In this part I wanted to find out at which strain along [111] under uniaxial stress the transverse strain of VAg3 (Cu3Au type) reaches 0.14 %, within 0.03 %. To answer this I ran calculations with PBE in VASP. I could only run the calculations at -1, -0.5, +0.5 and +1 %.

I started at +1 % and got -0.28 %. The value so far was too low. Since a crystal that is stretched in one direction usually shrinks across it, I moved to +0.5 %, which gave -0.15 %. A straight line through the last two runs reaches the target at about -0.62 %. The nearest setting I could use was -0.5 %, and it gave 0.15 %. That is close enough to the target of 0.14 %, and the search ended after three runs.